### Mean nearest-neighbour distance of crystals that contain rubidium: search for a target value

Among 11 crystals that contain rubidium, one with a mean nearest-neighbour distance of 2.9036 Å, to within 0.0400 Å, is sought. Each candidate is calculated in turn with PBE in VASP.

The table lists the known mean atomic mass of every candidate.

```
candidate	structure	mean atomic mass (u)
Cs2RbSn3I9	P-3m1	123.3
Rb2AgBiCl6	P4/mmm	70.0
RbNiI3	P6_3/mmc	105.0
RbTiSeO	Pmm2	57.1
CsRb3H2Br2	I4/mmm	68.9
RbPb2IO6	Fm-3m	72.3
RbF	rock salt	52.2
CsRbSnI4Br2	Cm	111.6
Cs2RbF3	I4/mmm	68.0
CsRb5Br2O2	I4/mmm	75.2
RbF	CsCl type	52.2
```

Earlier results for crystals that contain rubidium show that those with a higher mean atomic mass mostly have a larger mean nearest-neighbour distance. This trend guided the choice of candidates. A first calculation for RbTiSeO yields 2.3094 Å. Since the value is below the target, CsRbSnI4Br2 is chosen for its higher mean atomic mass of 111.6 u. Its result is 3.0137 Å. The last two results, joined by a straight line, point to a mean atomic mass of about 103.1 u. RbNiI3, at 105.0 u, is the closest left and gives 3.0171 Å. The result for RbNiI3 moved away from the target, against the rule of thumb. So the mean atomic mass is not all that counts, and the search goes on. With the value too high, the next candidate is CsRb5Br2O2, with a lower mean atomic mass (75.2 u). It yields 3.0385 Å. CsRb5Br2O2 goes against the rule of thumb and moves away from the target. Other factors than the mean atomic mass play a part, and the search goes on. Since the value is above the target, Cs2RbF3 is chosen for its lower mean atomic mass of 68.0 u. Its result is 2.9184 Å. The search ends with this crystal, which meets the target of 2.9036 Å after five runs.